We searched 12 crystals that contain vanadium for one with a maximum atomic spin moment of 1.001 μB, within 0.030 μB, computing the maximum atomic spin moment of each candidate in turn with PBE+D3(BJ) in GPAW.

Earlier calculations provide the volume per atom for the candidates, as summarised in the table.

\begin{tabular}{lr}
\hline
candidate & volume per atom (Å³) \\
\hline
VW2MoSe8 (P3m1) & 19.621 \\
V2AsPS6 (Cm) & 19.343 \\
VSn2Te3SeS2 (P3m1) & 24.841 \\
Hf2VTe3Se3 (P3m1) & 24.790 \\
VReSe2S2 (P-6m2) & 17.054 \\
VW2MoS8 (P-6m2) & 17.140 \\
NbVW2S8 (P3m1) & 17.487 \\
VW2MoS8 (P3m1) & 17.138 \\
V2Mo2Se3S5 (P3m1) & 17.849 \\
Ti3V2Se8S2 (P3m1) & 19.284 \\
VSe2 (P6\_3/mmc) & 19.205 \\
ZrVSe3S (P3m1) & 20.918 \\
\hline
\end{tabular}

Earlier results for crystals that contain vanadium show that those with a larger volume per atom mostly have a larger maximum atomic spin moment, which guides the choice among these candidates.

A first calculation for NbVW2S8 yields a maximum atomic spin moment of 0.755 μB. Too low, so a larger volume per atom was needed next. Ti3V2Se8S2, with a volume per atom of 19.284 Å³, yields 1.005 μB. Ti3V2Se8S2 meets the target with 1.005 μB, after two runs in total.